Calculations with PBE in GPAW 26.7.0 are used, one candidate at a time, to find which of 11 crystals that contain zinc has an effective electron mass of 0.17 mₑ to within 0.01 mₑ. Structural relaxation had already been done with LDA, and the calculations use those structures.

From earlier calculations, the band gap is available for every candidate. These values appear in the table that follows.

<table>
<tr><th>candidate</th><th>structure</th><th>band gap (eV)</th></tr>
<tr><td>Mg2ZnCdO4</td><td>P3m1</td><td>1.0</td></tr>
<tr><td>Zn8Cd2Te5Se4S</td><td>Pm</td><td>0.6</td></tr>
<tr><td>Mg3ZnO4</td><td>P3m1</td><td>2.2</td></tr>
<tr><td>Zn5CdTe3Se3</td><td>Cm</td><td>0.9</td></tr>
<tr><td>Zn5CdTe2Se3S</td><td>Cm</td><td>1.0</td></tr>
<tr><td>ZnCdSb3I</td><td>Cc</td><td>1.0</td></tr>
<tr><td>Sc2TiZnO6</td><td>R3</td><td>3.3</td></tr>
<tr><td>Zn5CdTeSe3S2</td><td>Cm</td><td>0.9</td></tr>
<tr><td>Mg2Zn3O5</td><td>Cm</td><td>1.7</td></tr>
<tr><td>Zn8Cd2Te3Se4S3</td><td>Pm</td><td>0.8</td></tr>
<tr><td>Zn8Cd2TeSe4S5</td><td>Pm</td><td>1.1</td></tr>
</table>

Within crystals that contain zinc, earlier results show that the effective electron mass is mostly larger where the band gap is larger. This tendency guides the selection.

First, Mg3ZnO4 is calculated, giving an effective electron mass of 0.31 mₑ. Next comes Mg2Zn3O5, chosen for its smaller band gap of 1.7 eV because the last result was too high, and it yields 0.26 mₑ. According to a linear estimate from the last two results, the target lies at a band gap of about 0.8 eV. Among those left, Zn8Cd2Te3Se4S3 is nearest (0.8 eV) and gives 0.11 mₑ. A straight line through the last two results puts the target at a band gap of about 1.2 eV. Of the candidates left, Zn8Cd2TeSe4S5 comes nearest at 1.1 eV, and it gives 0.13 mₑ. Taken together, the four runs narrow the expected band gap of the wanted crystal to the range between 1.1 eV and 1.7 eV, with 0.17 mₑ as the aim. None of the candidates not yet tried lies in that range, so the search stops here. The closest value obtained was 0.13 mₑ, for Zn8Cd2TeSe4S5.